Using PBEsol in ABINIT 10.8.3, I search for the strain along [0001] under uniaxial stress at which the minimum direct gap of GaBO3 (R-3c) equals 4.10 eV, within 0.01 eV. For this question, I am limited to -1.6, -0.8, 0, +0.8 and +1.6 %.

The first run, at 0 %, gives 4.22 eV. Since the result lies above the target and one run says nothing about the direction, I add a run at -1.6 %, which gives 4.31 eV.

If I draw a straight line through the last two results, it meets the target near +2.13 %. I run the closest available setting, +1.6 %, and obtain 4.10 eV. With this I have reached 4.10 eV within the tolerance, after three runs in all.